**Determination of the biaxial strain in the (100) plane at which BaAl4 (I4/mmm) attains a target volume per atom**

For BaAl4 (I4/mmm), the biaxial strain in the (100) plane giving a volume per atom of 23.4 Å³, with a tolerance of 0.1 Å³, was searched for. The calculations were carried out at the PBE level using GPAW. Only the settings -4.5, -3, -1.5 and 0 % can be used for the runs.

At 0 %, a value of 23.8 Å³ was obtained in the first run. A value that is too high has been obtained up to this point. Since stretching a crystal usually gives it more volume, the setting -1.5 % is selected next, and the result is 23.3 Å³.

This lies within the tolerance, and the search is ended. An exact value of 23.4 Å³ would, by interpolation between the runs, correspond to about -1.20 %.